## Finding the biaxial strain in the (001) plane that gives Ba2HfTiO6 (Fm-3m) a desired mean nearest-neighbour distance

At which biaxial strain in the (001) plane does the mean nearest-neighbour distance of Ba2HfTiO6 (Fm-3m) come to 2.1727 Å, within 0.0006 Å? We settle this by calculations with PET-OMAD-S in UPET. Calculations are available only at the following settings: 0, +0.75, +1.5 and +2.25 %.

A first calculation at 0 % yields 2.1689 Å. The value so far is too low. Since stretching a crystal usually moves its atoms apart, the next setting to try is +0.75 %, which gives 2.1723 Å. This is within the tolerance, so the search ends here after two runs.